Exercise: at which pressure does the minimum optical phonon frequency of AlCu2Au (Heusler) reach 149.62 cm⁻¹, within 1.00 cm⁻¹? Calculations with PBE in the unnamed plane-wave code answer this. The search is restricted to 0, 2.5, 5 and 7.5 GPa, since no other settings can be run.

A first run at 7.5 GPa yields 163.29 cm⁻¹. Since the first run sat at the end of the range and came out too high, the search can move in one direction only. Step: 2.5 GPa, giving 150.22 cm⁻¹. This is within the tolerance, and the search stops here, after two runs.